# Finding the biaxial strain in the (0001) plane that gives AlB3P2N2 (P3m1) a chosen strain normal to the plane

The biaxial strain in the (0001) plane is varied until the strain normal to the plane of AlB3P2N2 (P3m1), calculated with PBE+D3(BJ) in VASP, lies within 0.020 % of −0.339 %. The choice is limited to -2.4, -1.2, +1.2 and +2.4 %, since runs are possible only there.

Starting at −1.2 %, the value is 0.032 %. So far the result is too high, and a crystal that is stretched in a plane usually gets thinner across it. The search therefore continues with +1.2 %, giving −0.074 %. The step was in the right direction but too short. Going on to +2.4 % gives −0.351 %. The result is within the tolerance, and no further run is needed.